Which of 11 films that contain selenium has an electron affinity of 3.746 eV, within 0.050 eV? The electron affinity is calculated with PBE in GPAW 26.7.0, one candidate at a time.

Each candidate has a mean nearest-neighbour distance from earlier calculations. These are listed below.

<table>
<tr><th>candidate</th><th>crystal structure</th><th>film</th><th>mean nearest-neighbour distance (Å)</th></tr>
<tr><td>GePbSe2(110)</td><td>P4/mmm</td><td>6.0 Å</td><td>2.6652</td></tr>
<tr><td>Ge4Se5S3(100)</td><td>C2</td><td>10.2 Å</td><td>2.3150</td></tr>
<tr><td>Pb3SeS2(11-20)</td><td>P-3m1</td><td>4.3 Å</td><td>2.7458</td></tr>
<tr><td>SnPbSeS(11-20)</td><td>R3m</td><td>8.5 Å</td><td>2.7165</td></tr>
<tr><td>AlAgTeSe(010)</td><td>Cc</td><td>8.8 Å</td><td>2.5358</td></tr>
<tr><td>Ga2SeS2(100)</td><td>Imm2</td><td>5.6 Å</td><td>2.2684</td></tr>
<tr><td>CsRbLu2Se4(010)</td><td>C2/m</td><td>10.4 Å</td><td>2.9410</td></tr>
<tr><td>GaCuSe2(110)</td><td>I-42d</td><td>4.0 Å</td><td>2.3727</td></tr>
<tr><td>SiSe2(110)</td><td>I-42d</td><td>6.0 Å</td><td>2.2084</td></tr>
<tr><td>Cd3SeS2(11-20)</td><td>P3m1</td><td>4.3 Å</td><td>2.4980</td></tr>
<tr><td>Zn3Se2S(110)</td><td>–</td><td>12 Å, S at the surface</td><td>2.3900</td></tr>
</table>

Earlier results for films that contain selenium show that those with a larger mean nearest-neighbour distance mostly have a smaller electron affinity. This guides the choice of candidates.

The search starts with Ge4Se5S3(100), which gives 4.336 eV. Above target, so the next candidate is AlAgTeSe(010), with a larger mean nearest-neighbour distance of 2.5358 Å. It gives 3.784 eV. This matches 3.746 eV within the tolerance. The search ends here.